# Screening crystals of space group P4mm for a specified density

The aim is to find, among 11 crystals of space group P4mm, one with a density of 8.537 g/cm³, within 0.300 g/cm³. Candidates are calculated one by one with PBE in VASP.

Known values of mean atomic mass for the candidates:

```
candidate  mean atomic mass (u)
BaV2C2                     52.6
AlCoRuGe                   64.9
KTaBi2O6                   73.4
MgTaOs2C4                  79.2
YB5C                       22.1
Li2Be2CS                   12.7
ScAl2GaN4                  28.1
Al3NiIrRu                  72.2
CrGaFeCu                   60.3
NaRu2BiO6                  53.0
Hf2Zn3Rh3                 107.7
```

Among crystals of space group P4mm, a higher mean atomic mass mostly goes with a higher density, according to earlier results. The search uses this.

The search starts with ScAl2GaN4, which gives 4.821 g/cm³.

This is too low, so the next candidate has a higher mean atomic mass: AlCoRuGe, with 64.9 u. It gives 8.364 g/cm³.

It matches the target of 8.537 g/cm³. Search complete after two runs.